A search over biaxial strain in its plane for the wanted band gap of Bi2Sb4Te3Se6 (single layer)

Here is the question. At which biaxial strain in its plane does the band gap of Bi2Sb4Te3Se6 (single layer) reach 0.967 eV, within 0.020 eV? We answer it with PBE calculations in VASP. There are runs at -2.4, -1.2, 0, +1.2 and +2.4 %. Those are the only settings we can use.

The search begins at +1.2 %, which gives 0.675 eV. We are below the target. To learn which way to move, we run at 0 %. The result is 0.768 eV. From a straight line through the last two runs, the target sits at roughly −2.6 %. Running at −2.4 %, the closest option, gives 0.966 eV. That meets the target. At −2.4 % the value is 0.966 eV. It took three runs.